Using PBE in GPAW, we look through 11 crystals that contain silicon one by one for a density of 12.5 g/cm³, within 0.2 g/cm³. The following table lists the candidates together with their mean atomic mass, known beforehand.

| candidate | structure | mean atomic mass (u) |
|---|---|---|
| Si3Ge2C | Imm2 | 40.25 |
| MgSiN2 | R3m | 20.10 |
| Si2GeSn | P-4m2 | 61.88 |
| W2SiGe | Pmm2 | 117.10 |
| Ti3W2Si3 | P6_3/mcm | 74.44 |
| NbSi3Ge2C2 | P3m1 | 43.31 |
| ScNbSi2 | Pmc2_1 | 48.51 |
| Ru4SiGe | P-6 | 84.17 |
| TaNbSiC | P4/mmm | 78.49 |
| ZrTiSi2 | Pmc2_1 | 48.82 |
| MoSi3C4 | P3m1 | 28.53 |

For crystals that contain silicon, previous results suggest that the density is usually higher when the mean atomic mass is higher. This steers the search. Starting with Si2GeSn, the result is 4.1 g/cm³. This is below the target, so we move to a crystal with a higher mean atomic mass, namely W2SiGe (117.10 u), which gives 12.5 g/cm³. This is the crystal in question, found after two runs.